**Adjusting the strain along [11-20] under uniaxial stress to reach a required transverse strain of Ga2In3P5 (R3m)**

The question is at which strain along [11-20] under uniaxial stress the transverse strain of Ga2In3P5 (R3m) reaches −0.176 %, within 0.040 %. This is answered by calculations with PET-OMat-S in UPET. Runs can only be performed at the following settings: -1.5, -0.75, +0.75 and +1.5 %.

The first run, at −1.5 %, gives 0.371 %.

The value so far is too high. Since a crystal that is stretched in one direction usually shrinks across it, the next run uses +0.75 %, which gives −0.181 %.

The target of −0.176 % is thus met within tolerance, and the search stops here.

If the runs are interpolated, exactly −0.176 % corresponds to about +0.730 %.